This section follows a search for the biaxial strain in the plane normal to [111] that brings the volume per atom of Ag (fcc) to 16.55 Å³, with a tolerance of 0.03 Å³, based on PBEsol runs in the unnamed plane-wave code. Runs are available at -2.5, -1.67, -1.25, -0.83, -0.42, 0, +0.42, +0.83, +1.25, +2.08 and +2.5 % and at no other settings, which means the setting in question can only be one of these.

A first calculation at 0 % yields 16.65 Å³.

It is known that stretching a crystal usually gives it more volume. With the current value too high, this pointed the search toward -0.42 %, and the run there gave 16.57 Å³. Since the value is within the tolerance, the search ends at this run, having used two runs in total.